We search 12 crystals that contain tin for a density of 8.38 g/cm³, within 0.20 g/cm³, with one LDA calculation in the unnamed code per candidate.

The mean atomic mass of each candidate is already known:

```
candidate   structure  mean atomic mass (u)
Si3Ge4Sn         P3m1                  61.7
WSnO5            I4mm                  54.6
TaSn2BiO6        I4/m                  72.3
BaSrTiSnO6      F-43m                  48.8
SiGeSnPb         Pmm2                 106.7
Si11Sn             R3                  35.6
GeSn5N8           I-4                  55.6
SiGe2SnO8        Cmm2                  35.0
Ti4Fe8Sn3C      Pm-3m                  62.9
MoSn2          P6_222                 111.1
SiGeSn2O8        Immm                  38.8
La3Sn7           Cmmm                 124.8
```

Earlier results for crystals that contain tin show that those with a higher mean atomic mass mostly have a higher density, which guides the choice. For the first candidate, MoSn2, the density is 9.86 g/cm³. Since the result is too high, we turn to a lower mean atomic mass and take TaSn2BiO6 (72.3 u). It gives 8.50 g/cm³. This is the crystal sought, and the search ends.